Target density of states near the Fermi level for InCuO2 (P4mm): search over pressure

For InCuO2 (P4mm), the pressure giving a density of states near the Fermi level of 0.306 states/eV per atom within 0.006 states/eV per atom is located by calculations with PBE in GPAW 26.7.0. Calculations are available only at the following settings: 0, 4, 8, 12 and 16 GPa.

At 0 GPa, the first run yields 0.381 states/eV per atom. The first run used the extreme setting at one end of the available range, and its value was already too high. Only settings on one side of it could therefore bring the value down, and the next run used 8 GPa, which gave 0.269 states/eV per atom. Linear estimation from the last two runs places the target near 5.4 GPa. The closest available setting, 4 GPa, gives 0.310 states/eV per atom. This lies within the tolerance of the target value, and the search ends here.